This section searches 9 crystals that contain lithium for an elastic constant C44 of 50 GPa, with a tolerance of 1 GPa. The elastic constant C44 is calculated for each candidate in turn, with WC in SIESTA. For each candidate, the volume per atom is already known from earlier calculations:

| candidate | volume per atom (Å³) |
|---|---|
| Li4AsH (I4_1/a) | 15.0 |
| BaLi2Se2 (I4/mmm) | 22.7 |
| Li3Sb (P6_3/mmc) | 19.7 |
| LiH (rock salt) | 8.0 |
| LiBeP (P4/nmm) | 12.9 |
| LiHgSnSb2 (P-4m2) | 29.9 |
| LiYS2 (R-3m) | 19.8 |
| Li2HfF6 (P-31m) | 11.0 |
| LiAgSnSb2 (P-4m2) | 27.6 |

For crystals that contain lithium, earlier results suggest that the elastic constant C44 is mostly lower where the volume per atom is larger. The choice of candidates follows this trend.

1. The search starts with LiHgSnSb2, whose elastic constant C44 comes out as 14 GPa.
2. That is too low, so a crystal with a smaller volume per atom comes next: Li2HfF6, whose volume per atom is 11.0 Å³. It gives 50 GPa.

With this result the target is met, and the search among the crystals is complete.